Task: among 13 sheets that contain tellurium, find one with a minimum direct gap of 1.48 eV, within 0.09 eV. Each candidate is calculated separately with r2SCAN+rVV10 in VASP 6.6.1. Known from earlier calculations, the mean nearest-neighbour distance of each candidate is given in the following table.

```
candidate            form  mean nearest-neighbour distance (Å)
GaTeCl       single layer                                 2.33
CdMoTeO6         2 layers                                 1.86
SnSb2Te2Se2  single layer                                 2.90
PbSb2Te4     single layer                                 3.08
ScTeCl       single layer                                 2.45
W2TeS3       single layer                                 2.45
SiTe2        single layer                                 2.52
ScBiTe2S     single layer                                 2.89
GaBi2SbTe6   single layer                                 2.91
MoTeSe       single layer                                 2.60
GeSb2Te4     single layer                                 2.96
BiSbTe2S         2 layers                                 2.97
BiTeI            3 layers                                 3.12
```

For sheets that contain tellurium, the mean nearest-neighbour distance and the minimum direct gap mostly move in opposite directions in earlier results, with a larger mean nearest-neighbour distance going with a smaller minimum direct gap. The choice below follows this. The search begins with ScTeCl, whose minimum direct gap is 2.39 eV. Too high. A larger mean nearest-neighbour distance is needed, so ScBiTe2S (2.89 Å) is next, giving 1.15 eV. Too low. A smaller mean nearest-neighbour distance is needed, so MoTeSe (2.60 Å) is next, giving 1.38 eV. Since the result is too low, we pick a crystal with a smaller mean nearest-neighbour distance, namely SiTe2 (2.52 Å), and get 1.70 eV. Here the search comes to an end without finding a suitable crystal. Based on the results and on the rule used to choose candidates, a mean nearest-neighbour distance between 2.52 Å and 2.60 Å would be needed, but none of the untried candidates has one. For reference, the closest result was for MoTeSe, at 1.38 eV.